Among 15 films that contain tellurium, the aim was an electron affinity of 4.37 eV to within 0.04 eV. Each candidate was calculated in turn with WC in GPAW. Structural relaxation had been done separately, with r2SCAN. Earlier calculations had given the band gap for every candidate, as listed below.

| candidate | crystal structure | film | band gap (eV) |
|---|---|---|---|
| TiRuTe(110) | half-Heusler | 8.6 Å | 0.265 |
| Pb4Te3S(100) | C2/m | 21.8 Å | 0.711 |
| Ge2BiSbTe5(010) | Cm | 9.1 Å | 0.161 |
| AgInTe2(110) | I-42d | 6.8 Å | 0.993 |
| Sn3Te2Se(11-20) | P-3m1 | 8.7 Å | 0.684 |
| Cd2TeSe(100) | P4/nmm | 8.3 Å | 0.981 |
| GeSnTeSe(11-20) | R3m | 4.2 Å | 0.887 |
| Cd3TeSeS(100) | Imm2 | 4.4 Å | 1.631 |
| Zn4TeSe2S(100) | I-42m | 5.7 Å | 2.048 |
| Mg3Zn2CdTe6(10-10) | P31m | 20.1 Å | 1.654 |
| Ca2TeSe(11-20) | R3m | 7.1 Å | 2.173 |
| MgZn2Te3(100) | Imm2 | 10.9 Å | 1.924 |
| MgHg2Te3(100) | I-4m2 | 4.6 Å | 1.627 |
| HgZnTe2(11-20) | R3m | 11.1 Å | 0.895 |
| MgHgTeSe(11-20) | R3m | 4.4 Å | 2.088 |

In earlier results for films that contain tellurium, the electron affinity was mostly smaller when the band gap was larger. The candidates were chosen with this in mind.

The electron affinity of GeSnTeSe(11-20), the first candidate, was 3.88 eV.

The value fell short of the target, so we moved to a smaller band gap and took Ge2BiSbTe5(010) (0.161 eV), which gave 4.36 eV.

This was the crystal the search had been looking for, found after two runs.